For LiCl (rock salt) I look for the share of Cl replaced by Br that brings the Young's modulus to 47.6 GPa within 0.5 GPa. The runs are PET-MAD-S 1.6 calculations done in UPET. The available settings are limited to 0, 25, 50, 75 and 100 %. No other settings can be run.

At 25 % the result is 53.1 GPa.

This lies too high, but from one point I cannot tell which way the setting should move. A second run at 50 % gives 50.1 GPa.

A straight line through the last two runs reaches the target at about 71 %. The nearest setting available is 75 %, which gives 47.5 GPa.

With this value inside the tolerance, the search is complete after three runs.